The task is to find, among 10 crystals of space group Cm, a crystal with a density of 2.8 g/cm³, to within 0.1 g/cm³, calculating one candidate at a time with PET-OMAD-S+D3(BJ) in UPET 0.3.1. Each candidate's mean atomic mass is already available, as listed here:

| candidate | mean atomic mass (u) |
|---|---|
| Al4GaP5 | 33.25 |
| In2AsP | 83.88 |
| Al4SbAsP2 | 45.82 |
| AlInBN3 | 32.44 |
| GaB4As2N3 | 30.48 |
| Al3GaB2N6 | 21.36 |
| AlGa3O6 | 33.21 |
| ScB7N8 | 14.54 |
| GaB5P2N4 | 20.15 |
| YSc3InN5 | 40.86 |

For crystals of space group Cm, earlier results show that the mean atomic mass and the density mostly rise together, with a higher mean atomic mass going along with a higher density, and that guides the search. Our first pick is Al3GaB2N6. It comes out at 4.0 g/cm³. The result is too high, so a crystal with a lower mean atomic mass comes next: ScB7N8, with a mean atomic mass of 14.54 u. It gives 2.6 g/cm³. A straight line through the last two results puts the target at a mean atomic mass of about 15.51 u. Among the candidates left, GaB5P2N4 comes nearest with 20.15 u, and it gives 2.7 g/cm³. With that result, close to 2.8 g/cm³, this crystal is the one the search was looking for.